Search over pressure for a chosen lattice parameter a of Au4C3 (R-3m)

Target: a lattice parameter a of 3.181 Å for Au4C3 (R-3m), within 0.004 Å. Calculations with PBEsol in VASP search over pressure. Available settings for runs: 0, 2.5, 5 and 7.5 GPa, and none in between.

A first calculation at 0 GPa yields 3.211 Å. The current value is too high. As pressure usually shortens the lattice parameters, the search steps to 2.5 GPa and obtains 3.182 Å. That is close enough to 3.181 Å, within tolerance, so no further run is made.